The maximum gap near the Fermi level of point defects in crystals that contain tin: a screening study

This search looks among 9 point defects in crystals that contain tin for a maximum gap near the Fermi level of 1.37 eV within 0.06 eV. Candidates are taken one by one, and each is calculated with GFN1-xTB in tblite 0.8.0.

The change in volume per atom of each candidate is known from earlier calculations and is listed in the table below.

<table>
<tr><th>candidate</th><th>crystal structure</th><th>defect</th><th>change in volume (%)</th></tr>
<tr><td>Si5SnC6</td><td>P3m1</td><td>In-doped, cell of 48 atoms</td><td>0.39</td></tr>
<tr><td>Si3Ge6Sn</td><td>Cm</td><td>As-doped, cell of 30 atoms</td><td>-0.12</td></tr>
<tr><td>Si5SnN8</td><td>Pm</td><td>12.5% O</td><td>3.68</td></tr>
<tr><td>Si7SnC8</td><td>R3m</td><td>4.76% P</td><td>-0.72</td></tr>
<tr><td>Si4Ge5Sn</td><td>Cm</td><td>C-doped, cell of 30 atoms</td><td>-4.96</td></tr>
<tr><td>Si3SnC4</td><td>P-43m</td><td>Bi-doped, cell of 64 atoms</td><td>0.49</td></tr>
<tr><td>Si5Ge6Sn</td><td>C2</td><td>Sb-doped, cell of 48 atoms</td><td>-0.03</td></tr>
<tr><td>Si11Sn</td><td>Cm</td><td>As-doped, cell of 36 atoms</td><td>-0.52</td></tr>
<tr><td>Si4SnC5</td><td>P3m1</td><td>Bi-doped, cell of 40 atoms</td><td>1.86</td></tr>
</table>

For point defects in crystals that contain tin, earlier results suggest that the maximum gap near the Fermi level is mostly larger where the change in volume per atom is larger. We use this as a guide. We start with As-doped Si3Ge6Sn, which gives 0.22 eV. The value is too low. Si5SnN8 with 12.5% O, whose change in volume per atom is larger at 3.68 %, comes next and gives 1.80 eV. We next take Bi-doped Si4SnC5, whose change in volume per atom of 1.86 % is closest to the linear estimate of 2.65 % from the last two results. It gives 1.34 eV. This matches the target of 1.37 eV within the tolerance, so this crystal is the one we were looking for, found after three runs.